The question addressed here is which biaxial strain in the (11-20) plane yields an in-plane stress of −2.2 GPa for MgZn3O4 (P3m1), within 0.4 GPa. It is answered by PBEsol calculations in the unnamed plane-wave code. Runs are possible at -2.4, -1.2, +1.2 and +2.4 % only, and no other settings were considered.

The search is started at −2.4 %, which yields −3.8 GPa. The last value was found to be too low. This points to the side of −1.2 %, because more stretching needs more tensile stress, and a value of −2.0 GPa was obtained with that setting. The target value, −2.2 GPa, is thus reached within the tolerance, and the search was stopped. An interpolation between the runs places the exact value of −2.2 GPa at about −1.33 %.